This section searches 10 films with (100) faces for a crystal with an ionisation energy of 5.2 eV, allowing a deviation of 0.1 eV. Calculations with PBEsol in GPAW are carried out for one candidate after another.

The table below lists the band gap of each candidate, taken from earlier calculations.

```
candidate        crystal structure                    film  band gap (eV)
TiO2(100)                   rutile                  11.5 Å            2.1
GeSn(100)                     Pmma         8.6 Å, H-capped            0.6
Si5Ge(100)                    Imm2         7.7 Å, H-capped            1.1
Ga5SbAs4(100)                 Imm2                   4.1 Å            1.4
NbPO5(100)                  P4/nmm                  16.1 Å            2.4
In2PBr(100)                 Pmn2_1                   4.1 Å            0.8
AlInBAs3(100)                 Imm2                   3.8 Å            0.6
BaBiBrO2(100)                 I4mm                   8.1 Å            2.1
Zr3Ti2O10(100)                   –  9 Å, Ti at the surface            1.7
CdCu2GeSe4(100)              I-42m                  14.3 Å            0.6
```

Earlier results for films with (100) faces show that those with a larger band gap mostly have a higher ionisation energy. This guides the choice of candidates.

The search begins with NbPO5(100), and the calculation gives 7.7 eV.

Because the last result is too high, the search moves to a crystal with a smaller band gap, namely In2PBr(100) (0.8 eV). The result is 5.2 eV.

Since this result is within the tolerance of the target value, the search among the candidates is complete.